## Log: screening crystals that contain germanium by volume per atom

I want to find which of 15 crystals that contain germanium has a volume per atom of 14.609 Å³, within 0.400 Å³. I calculate the volume per atom for one candidate at a time with PET-OMAD-S in UPET 0.3.1.

The table below gives the mean atomic mass of each candidate, which I already had.

| candidate | mean atomic mass (u) |
|---|---|
| CuGeP2 (I-42d) | 49.53 |
| Y2Al2SiGe (Amm2) | 55.42 |
| GeSnTe2 (R-3m) | 111.63 |
| Ge3SnC4 (Pm) | 48.08 |
| ZrTiGe2 (Pmmn) | 71.09 |
| Si13Ge (Cm) | 31.27 |
| BaHfInGe2 (Cmmm) | 115.18 |
| GeSn2N4 (P2_1/m) | 52.30 |
| Si5Ge3SnC3 (P3m1) | 42.75 |
| SiGeO4 (I4_1md) | 27.45 |
| GeSnSe2 (P4/mmm) | 87.32 |
| MgInGe (half-Heusler) | 70.58 |
| SrZnCuGe2 (I-4m2) | 72.36 |
| Ta6SiGe (Pm-3) | 148.30 |
| Si6Ge3PbC4 (R3m) | 45.83 |

I go by a trend among crystals that contain germanium: a higher mean atomic mass usually comes with a larger volume per atom.

First run: SrZnCuGe2, with a volume per atom of 18.705 Å³.

Too high. I moved to Si6Ge3PbC4, whose mean atomic mass is lower (45.83 u), and got 14.728 Å³.

Good enough: this crystal meets the target, and it took two runs.